Using GLLB-SC in GPAW, we vary the biaxial strain in the (10-10) plane for LiBr (NiAs type) until its band gap comes to 8.336 eV, within 0.005 eV. The structures used here come from an earlier relaxation with PBE. The set of possible settings is limited to -3, -2, -1 and 0 %.

Starting at 0 %, we get 8.261 eV. An extreme setting was used first, and the result was too low. The remaining candidates all lie on one side of it. Next is −1 %, with a result of 8.303 eV. A straight line through the last two runs reaches the target at about −1.8 %. The nearest available setting is −2 %, which gives 8.336 eV. The result lies within the tolerance, and the search is done after three runs.